Here's a search through 12 crystals that contain caesium for a mean nearest-neighbour distance of 2.876 Å (tolerance 0.050 Å). Each mean nearest-neighbour distance is a PET-MAD-S 1.6 calculation in UPET, done one candidate at a time.

The table lists the mean atomic mass of each candidate, which was known beforehand:

```
candidate	mean atomic mass (u)
CsRbYTlCl6 (F-43m)	72.44
Cs2InAgBr6 (Fm-3m)	96.79
CsCd4AsN2 (P4/mmm)	85.69
Cs3Na2Cl5 (P4/mmm)	62.20
Cs2CdSe2O6 (R-3m)	57.47
Cs3K2Cl5 (P4/mmm)	65.42
CsRb2KZr2F12 (P3m1)	41.85
Cs3Rb2Cl5 (P4/mmm)	74.69
Cs2LiAsBr6 (P4/mmm)	82.71
Cs4LiAgBi2 (Amm2)	133.05
Cs2ScInF6 (Fm-3m)	53.96
CsTlIBr (P4/mmm)	136.02
```

What helps here is that, in earlier results for crystals that contain caesium, a higher mean atomic mass has mostly come with a larger mean nearest-neighbour distance. So the mean atomic mass can guide which one to check.

I started with Cs2ScInF6, which gives 2.342 Å. Too low. Moving to a higher mean atomic mass, the next candidate is Cs2LiAsBr6 (82.71 u), which gives 2.851 Å. This one meets the target of 2.876 Å, so the search ends here after two runs.